The aim is to identify which of 12 crystals that contain cobalt has a net spin moment per atom of 1.838 μB, within 0.060 μB. The net spin moment per atom is calculated for one candidate at a time with PBE in SIESTA 5.4.2. These calculations start from structures relaxed with a different method, PBEsol.

Earlier calculations provide the density of states near the Fermi level for every candidate, as shown below.

```
candidate           DOS within 0.2 eV of the Fermi level (states/eV per atom)
MnCoNiPt (Pmm2)                                                          0.92
Ta2CoMo (Heusler)                                                        0.74
Co5Si3Ge2 (P4/mmm)                                                       0.59
Co4Ni3W (P-4m2)                                                          0.89
Fe2CoPd (P3m1)                                                           1.03
Co2W (I4/mmm)                                                            1.24
LaCoPdSi2 (I-4m2)                                                        0.58
FeCo2 (P-3m1)                                                            0.96
Co3NiSiPb (P3m1)                                                         1.14
MnCoNiPd (Pmm2)                                                          0.73
Mn2CoAuGe2 (P-6m2)                                                       0.79
LaCo2P2 (I4/mmm)                                                         0.71
```

Earlier results for crystals that contain cobalt show that those with a higher density of states near the Fermi level mostly have a larger net spin moment per atom. This is used to guide the choice of candidates.

A first calculation for Mn2CoAuGe2 gave a net spin moment per atom of 1.173 μB. Being below the target, the result points to a higher density of states near the Fermi level. For Fe2CoPd (density of states near the Fermi level 1.03 states/eV per atom), the calculation gave 1.838 μB. The result lies within the tolerance, and the crystal is taken as the one that was looked for.